# Which of the crystals of space group F-43m has the wanted transverse speed of sound

This entry searches 8 crystals of space group F-43m for one with a transverse speed of sound of 3.51 km/s, allowing 0.05 km/s. I calculate candidates in turn with rigid-ion Morse, using LAMMPS.

Here is the mean atomic mass of each candidate, known beforehand.

| candidate | mean atomic mass (u) |
|---|---|
| TiGeO4 | 30.75 |
| ZrSiO4 | 30.55 |
| TiSiO4 | 23.32 |
| SiGeO4 | 27.45 |
| Mg4ZrSnO8 | 31.08 |
| BaSrZrGeO6 | 48.48 |
| Mg4SiSnO8 | 26.57 |
| Zn4SiSnO8 | 38.31 |

Earlier results for crystals of space group F-43m show that those with a higher mean atomic mass mostly have a lower transverse speed of sound. This guides the choice of the next candidate.

1. Starting with Mg4ZrSnO8, the transverse speed of sound is 2.76 km/s.
2. Below target. The next choice is Mg4SiSnO8, with a lower mean atomic mass of 26.57 u, giving 3.75 km/s.
3. A linear estimate from the last two results gives a mean atomic mass of about 27.66 u. The closest remaining candidate is SiGeO4 (27.45 u). Its result is 4.12 km/s.
4. The result for SiGeO4 moved away from the target, against the rule of thumb, so mean atomic mass is not all that matters. The search continues. Since the value is too high, a higher mean atomic mass is needed. TiGeO4 has 30.75 u and gives 3.52 km/s.

This is the crystal that was looked for, so the search ends here.